This search targets a volume per atom of 19.9 Å³, within 0.1 Å³, for TaSF2 (P4/mmm), varying the biaxial strain in the (001) plane. All runs use PBEsol in GPAW. Runs can be performed at -1, 0, +1 and +2 %, and at no other setting.

At 0 %, the first run yields 19.2 Å³. It is known that stretching a crystal usually gives it more volume. As the value was too low, the search moved to +1 %, and the result was 19.5 Å³. The linear estimate from the last two runs is about +2.3 %. The run is made at +2 %, the nearest available setting, and gives 19.9 Å³. The deviation from the target is within the tolerance. The search therefore ends.